# A crystal of required density, sought among crystals of space group I4/m that contain oxygen

Candidates are drawn from 12 crystals of space group I4/m that contain oxygen, and for each in turn the density is calculated with MACE-MPA-0 in MACE 0.3.16. The aim is a value of 5.968 g/cm³, within 0.200 g/cm³.

The following table gives the known mean atomic mass of every candidate.

```
candidate  mean atomic mass (u)
Sr2TiPbO6                  52.6
KIr4O8                     72.0
TaFePb2O6                  74.7
Ca2NbBiO6                  47.8
Ba2CaWO6                   59.5
Ca2TiRuO6                  32.5
Sr2MgWO6                   47.9
SnPbO3                     74.8
TiSnO3                     42.9
Ca2TaInO6                  47.2
Sr2PtWO6                   65.0
Ca2TaBiO6                  56.6
```

Within crystals of space group I4/m that contain oxygen, earlier work shows that a higher density is mostly found together with a higher mean atomic mass, and candidates are chosen accordingly.

Starting with SnPbO3, one obtains 6.977 g/cm³.

With the result above the target, Sr2PtWO6 follows, having a mean atomic mass of 65.0 u, which is lower. Its result is 7.620 g/cm³.

The value for Sr2PtWO6 departs from the target rather than approaching it, so the mean atomic mass is only a partial guide. With the result above the target, Sr2TiPbO6 follows, having a mean atomic mass of 52.6 u, which is lower. Its result is 6.375 g/cm³.

A straight line through the last two results puts the target at a mean atomic mass of about 48.5 u. Of the candidates left, Sr2MgWO6 comes nearest (47.9 u), and it gives 6.148 g/cm³.

With the target of 5.968 g/cm³ met within the tolerance, the search ends here, after four runs, with this crystal.